The aim is to find, among 10 crystals of space group R-3c that contain sulfur, a crystal whose maximum zone-centre phonon frequency without LO shift is 856.31 cm⁻¹ within 3.00 cm⁻¹. We use MACE-MPA-0 in MACE and calculate one candidate at a time.

The mean atomic mass is already known for every candidate and is listed below.

<table>
<tr><th>candidate</th><th>mean atomic mass (u)</th></tr>
<tr><td>ZrHgS3</td><td>77.60</td></tr>
<tr><td>LuScS3</td><td>63.22</td></tr>
<tr><td>Ga2S3</td><td>47.13</td></tr>
<tr><td>In2S3</td><td>65.16</td></tr>
<tr><td>Rh2S3</td><td>60.40</td></tr>
<tr><td>AlInS3</td><td>47.60</td></tr>
<tr><td>LiNbS3</td><td>39.21</td></tr>
<tr><td>AlGaS3</td><td>38.58</td></tr>
<tr><td>Al2S3</td><td>30.03</td></tr>
<tr><td>ZnCS3</td><td>34.71</td></tr>
</table>

Among crystals of space group R-3c that contain sulfur, a higher mean atomic mass has in earlier results mostly gone with a lower maximum zone-centre phonon frequency without LO shift, and we use this to pick the next candidate.

For In2S3, the first candidate, the maximum zone-centre phonon frequency without LO shift is 311.14 cm⁻¹.

Since the value is too low, we move to ZnCS3, which has a lower mean atomic mass (34.71 u). The result is 855.40 cm⁻¹.

This crystal meets the target of 856.31 cm⁻¹, so the search stops after two runs.